Calculations with the unnamed code at the r2SCAN+rVV10 level are applied to 9 silicon-doped crystals that contain sulfur, one at a time, to find a crystal whose change in volume per atom is 0.6 % within 0.1 %.

Earlier calculations provide the distance to the site's neighbours for every candidate, as summarised below.

| candidate | crystal structure | defect | mean distance to neighbours (Å) |
|---|---|---|---|
| CdS | zinc blende | Si-doped, cell of 32 atoms | 2.514 |
| PdGeS3 | C2/m | Si-doped, cell of 30 atoms | 2.143 |
| GaS | P6_3/mmc | Si-doped, cell of 32 atoms | 2.258 |
| ZnCu2GeS4 | I-42m | Si-doped, cell of 40 atoms | 2.154 |
| HfS3 | P2_1/m | Si-doped, cell of 32 atoms | 2.780 |
| InS | Pnnm | Si-doped, cell of 32 atoms | 2.430 |
| CuIrGeS4 | Imma | Si-doped, cell of 28 atoms | 2.333 |
| ZnS | R3m | Si-doped, cell of 30 atoms | 2.463 |
| Ga2In2Se3S | P3m1 | Si-doped, +1% biaxial strain in the (0001) plane, cell of 32 atoms | 2.440 |

For silicon-doped crystals that contain sulfur, earlier results show that the distance to the site's neighbours and the change in volume per atom mostly rise together, with a larger distance to the site's neighbours usually coinciding with a larger change in volume per atom, and the search made use of this.

1. The search starts with Si-doped PdGeS3, for which the calculation gives -0.5 %.
2. Too low a result leads next to Si-doped CuIrGeS4, whose distance to the site's neighbours of 2.333 Å is larger, and the calculation gives -1.1 %.
3. That Si-doped CuIrGeS4 moves the result away from the target shows the limits of the rule of thumb, since the distance to the site's neighbours is not all that counts. Because the last value is too low, Si-doped CdS is chosen next for its larger distance to the site's neighbours of 2.514 Å, yielding 0.2 %.
4. The value lies below the target, which points to a candidate whose distance to the site's neighbours is larger. For Si-doped HfS3, with 2.780 Å, the result is 0.5 %.

The crystal thus satisfies the requirement, and the search concluded after four runs.